Using CHGNet 0.3.0 in the chgnet package, runs on NiPtSi2 (Pmn2_1) are made at several values of strain along [010] under uniaxial stress until the uniaxial stress comes to -1.06 GPa, within 0.01 GPa. It should be recorded that runs were possible at -3, -1.5, +1.5 and +3 % and at no other settings.

A first calculation was made at +1.5 %. It gave 1.08 GPa. The present result is too high, and because more stretching needs more tensile stress, the appropriate side of the range is clear. The next run, at -3 %, returned -1.06 GPa. This result falls within the accepted tolerance around the target of -1.06 GPa. No further setting was tested.